Here we look for the pressure at which the mean nearest-neighbour distance of La3Ag (P6_3/mmc) equals 3.2382 Å, within 0.0030 Å, based on PBEsol calculations in VASP 6.6.1. Runs are available only at the following settings: 0, 1, 2 and 3 GPa.

The search starts at 2 GPa, which gives 3.1975 Å. So far the result is too low. It is known that pressure usually brings the atoms closer together, which points the search toward 0 GPa. That run gives 3.2388 Å. That is within the tolerance, so the search ends here. An interpolation between the runs puts the point of exactly 3.2382 Å at about 0.03 GPa.